### Search among bismuth-doped crystals for a given change in volume per atom

Among 12 bismuth-doped crystals, the search looks for a change in volume per atom of 2.5 %, within 0.1 %. Each candidate is calculated in turn with MACE-MPA-0 in MACE.

The distance to the site's neighbours of each candidate, known from earlier calculations:

| candidate | crystal structure | defect | mean distance to neighbours (Å) |
|---|---|---|---|
| SrHfO3 | cubic perovskite | Bi-doped, cell of 40 atoms | 2.1449 |
| SiSn | R3m | Bi-doped, cell of 30 atoms | 2.8291 |
| Sb4Te3Se3 | P-1 | Bi-doped, cell of 30 atoms | 3.0433 |
| WSiGe | I4mm | Bi-doped, cell of 27 atoms | 2.7922 |
| Si3GeO8 | Cmmm | Bi-doped, cell of 48 atoms | 2.0809 |
| MnAlCoSi | F-43m | Bi-doped, cell of 32 atoms | 2.5884 |
| HfSnO4 | Cmmm | Bi-doped, cell of 24 atoms | 2.2398 |
| ZnTe | wurtzite | Bi-doped, cell of 36 atoms | 3.0371 |
| SiGe | Cm | Bi-doped, cell of 36 atoms | 2.6973 |
| SiGe3O8 | Cmmm | Bi-doped, cell of 24 atoms | 2.1080 |
| ZrGeO4 | I4_1/a | Bi-doped, cell of 24 atoms | 2.1309 |
| Zr2HfTiO8 | I-4 | Bi-doped, cell of 48 atoms | 2.2634 |

Among bismuth-doped crystals, a larger distance to the site's neighbours has mostly gone with a smaller change in volume per atom in earlier results, and the choice follows this.

The first candidate is Bi-doped SiSn. Its change in volume per atom comes out at 2.3 %. The result falls short, so the search moves to a smaller distance to the site's neighbours: Bi-doped WSiGe (2.7922 Å) yields 2.5 %. The match to 2.5 % identifies this crystal as the one sought. Two runs were made in all.